The task here is to find, among 12 crystals of space group F-43m, a crystal whose density is 2.511 g/cm³ within 0.200 g/cm³. Each candidate is calculated in turn with PBE in the unnamed plane-wave code.

For every candidate we already know the mean atomic mass, as given in the following table.

| candidate | mean atomic mass (u) |
|---|---|
| GaBAs4 | 63.37 |
| RuSi4 | 42.68 |
| Si4C | 24.87 |
| La2AgS4 | 73.42 |
| BeH8 | 1.90 |
| K4CuPb | 71.19 |
| PdBiC4 | 60.57 |
| SnAs2 | 89.52 |
| SiBr5 | 71.27 |
| KBaLaWO6 | 59.52 |
| Hf2H | 119.33 |
| TaSi2 | 79.04 |

Among crystals of space group F-43m, a higher mean atomic mass mostly goes with a higher density, as earlier results show. This tells us which candidates to try first.

We begin with La2AgS4, whose density comes out at 3.800 g/cm³. The result lies above the target, and we therefore turn to a crystal with a lower mean atomic mass: KBaLaWO6, whose mean atomic mass is 59.52 u. It gives 6.116 g/cm³. With KBaLaWO6 the value moves away from the target, which shows that the mean atomic mass is not the only factor. We carry on with the search. Since the value is too high, we choose BeH8, which has a lower mean atomic mass of 1.90 u. The calculation yields 0.645 g/cm³. If the value changed linearly with the mean atomic mass, the target would lie at about 21.55 u. Of the candidates still open, Si4C (24.87 u) is the closest, and it gives 2.479 g/cm³. This crystal therefore meets the target of 2.511 g/cm³ within the tolerance, and the search ends after four runs.